Screening crystals of four elements for a chosen formation energy

Among 11 crystals of four elements, I want the one whose formation energy comes to -2.163 eV/atom within 0.100 eV/atom. The formation energy is calculated with PBEsol in GPAW 26.7.0, candidate by candidate.

Known mean atomic mass of each candidate:

```
candidate	mean atomic mass (u)
GaInBAs3 (P3m1)	70
AgIrWMo (Pmm2)	145
Hf2TiNbO8 (P2)	52
ZrTiPb2O6 (P4mm)	65
LiGaNi3Cu3 (Amm2)	55
TaV2PO10 (P4)	34
AlGaInSb3 (P3m1)	96
Zn4SiGeO8 (I-4)	35
Fe2SbAsS2 (P-1)	62
Cs4SnTeS3 (Cc)	97
ZrZn4As2P2 (P4/mmm)	63
```

My choice follows earlier results for crystals of four elements, in which a higher mean atomic mass mostly came with a higher formation energy.

First candidate: GaInBAs3. Its formation energy comes out as 0.083 eV/atom. Too high. I switch to a lower mean atomic mass, choosing TaV2PO10 at 34 u: -2.215 eV/atom. It matches -2.163 eV/atom within the tolerance, so this is the crystal I wanted.